For MgZnO2 (P3m1), the biaxial strain in the (0001) plane is to be found at which the mean nearest-neighbour distance comes to 1.96 Å, with a tolerance of 0.01 Å. The runs are done with SevenNet-l3i5 in SevenNet 0.13.0. The runs are restricted to -4.5, -3, -1.5 and 0 %.

First, 0 % is tried. This gives 2.00 Å.
It is known that stretching a crystal usually moves its atoms apart. With the current value too high, the search was therefore moved to -1.5 %, which gave 1.99 Å.
The search is continued in the same direction, to -3 %. This gives 1.98 Å.
The value moved toward the target without reaching it. Going further, to -4.5 %, gives 1.96 Å.
This result is accepted, as it falls within the tolerance of the target. The search required four runs.

The table below lists every run described above, in the order in which it was performed.

```
strain (%)  mean nearest-neighbour distance (Å)
0                                          2.00
-1.5                                       1.99
-3                                         1.98
-4.5                                       1.96
```